For BN (P6_3/mmc), we look for the pressure that brings the volume per atom to 8.938 Å³, within 0.050 Å³. The runs are done with rev-vdW-DF2 in VASP. Runs can only be done at 0, 1.5, 3 and 6 GPa. Nothing in between is available.

A first run at 1.5 GPa gives a value of 8.604 Å³.

So far the result is too low. It is known that pressure lowers the volume per atom. This points to 0 GPa as the next setting, and it gives 8.931 Å³.

That is close enough to the target of 8.938 Å³, so the search stops here after two runs.